At which share of In replaced by Ga does the density of KIn3 (Fm-3m) reach 4.75 g/cm³, within 0.05 g/cm³? We answer this with calculations using PBEsol in SIESTA 5.4.2. Runs are available at 0, 33.3, 66.7 and 100 % and at no other settings.

The first run, at 33.3 %, gives 5.42 g/cm³. That is too high. With one run we cannot yet tell which way to go, so we try 0 % next and get 5.70 g/cm³. The last step took us further from the target, so we try 66.7 %, on the other side. It gives 5.12 g/cm³. We are closer but not there yet. A run further on, at 100 %, gives 4.74 g/cm³. That result is close enough to 4.75 g/cm³, and we can stop. Interpolated between the runs, the setting for exactly 4.75 g/cm³ is about 99.1 %.

It helps to collect all the runs in one place, so the table below gives them in the order they were made.

| share replaced (%) | density (g/cm³) |
|---|---|
| 33.3 | 5.42 |
| 0 | 5.70 |
| 66.7 | 5.12 |
| 100 | 4.74 |